Target volume per atom among crystals of 5 elements

The question is which of 9 crystals of 5 elements reaches a volume per atom of 21.554 Å³, within 0.700 Å³. I compute the candidates one by one with MACE-MPA-0 in MACE. For all candidates, the mean atomic mass is known in advance:

| candidate | mean atomic mass (u) |
|---|---|
| AlGaInSb2As (Cm) | 88 |
| BaSrTiRuO6 (P4mm) | 47 |
| Al2B2AsPN2 (P3m1) | 26 |
| TaFeSnPbO6 (F-43m) | 66 |
| LaNbPb2S2O4 (Pmm2) | 77 |
| Y3ScSi6N8O6 (Cm) | 29 |
| NaLaZrTiO6 (P2/m) | 40 |
| GeSnBi2Sb2Te8 (P2) | 134 |
| SrCa3Ti2Pb2O12 (P-4) | 45 |

Earlier results for crystals of 5 elements show that those with a higher mean atomic mass mostly have a larger volume per atom. I used this to choose among the candidates.

Al2B2AsPN2 comes first, and its volume per atom is 12.170 Å³. Since the value is below the target, I choose TaFeSnPbO6, whose mean atomic mass is higher at 66 u. Its result is 13.183 Å³. That is too low, so I take a crystal with a higher mean atomic mass next: AlGaInSb2As, with 88 u. It gives 29.675 Å³. Drawing a straight line through the last two results, I expect the target at a mean atomic mass of about 77 u. LaNbPb2S2O4, with 77 u, is nearest and gives 21.932 Å³. It matches the target of 21.554 Å³, so the search ends with this crystal.